Using PBEsol in GPAW, we look for a crystal with an electron affinity of 4.072 eV, within 0.040 eV, among 11 films that contain antimony. The candidates are calculated one by one. Earlier calculations give the band gap of each candidate, listed in the table below.

<table>
<tr><th>candidate</th><th>crystal structure</th><th>film</th><th>band gap (eV)</th></tr>
<tr><td>Al4Sb3As(010)</td><td>Cm</td><td>8.6 Å</td><td>0.737</td></tr>
<tr><td>NbCo2SbS2(100)</td><td>Pmn2_1</td><td>3.6 Å</td><td>0.216</td></tr>
<tr><td>GaIn2BiSb2(010)</td><td>Imm2</td><td>4.6 Å</td><td>0.553</td></tr>
<tr><td>Al2Ga3InSb6(10-10)</td><td>P31m</td><td>19.7 Å</td><td>0.602</td></tr>
<tr><td>Sb4Te3Se3(110)</td><td>P-1</td><td>14.0 Å</td><td>0.325</td></tr>
<tr><td>ZnSiSbAs(11-20)</td><td>R3m</td><td>4.1 Å</td><td>0.916</td></tr>
<tr><td>In2BSb3(100)</td><td>Imm2</td><td>8.4 Å</td><td>0.189</td></tr>
<tr><td>CaZnCdSb2(11-20)</td><td>P3m1</td><td>6.8 Å</td><td>0.444</td></tr>
<tr><td>Ba2LaSbO6(010)</td><td>C2/m</td><td>6.1 Å</td><td>2.005</td></tr>
<tr><td>AlGa3SbAs3(010)</td><td>Cm</td><td>10.2 Å</td><td>0.574</td></tr>
<tr><td>In4SbAsP2(010)</td><td>Cm</td><td>4.3 Å</td><td>1.542</td></tr>
</table>

To choose the next candidate, we use a trend seen in earlier results for films that contain antimony: those with a larger band gap mostly have a smaller electron affinity. For AlGa3SbAs3(010), our first candidate, the calculation gives 4.343 eV. The result is above the target. We therefore pick a crystal with a larger band gap, ZnSiSbAs(11-20) (0.916 eV), and get 4.317 eV. We need a lower result, which points to a larger band gap. In4SbAsP2(010), with 1.542 eV, gives 3.628 eV. The search ends here without a hit. The rule that guided it, combined with what we computed, points to a band gap somewhere from 0.916 eV to 1.542 eV. There is no untried candidate in that interval, so we stop. For the record, the closest result was the one for ZnSiSbAs(11-20), at 4.317 eV.